**Search over biaxial strain in the (0001) plane for a target density in MgBr2 (CdI2 type)**

The task for MgBr2 (CdI2 type) is to find the biaxial strain in the (0001) plane that brings its density to 3.833 g/cm³, within 0.005 g/cm³, using PBE+D3(BJ) calculations in Quantum ESPRESSO 7.5. Available settings for the runs: -1, -0.5, 0, +0.5 and +1 %, and no others.

First run at +1 %: 3.806 g/cm³.

Current result is too low, and stretching a crystal usually lowers its density. That points to +0.5 %, which comes out at 3.832 g/cm³.

This meets the tolerance. Search finished.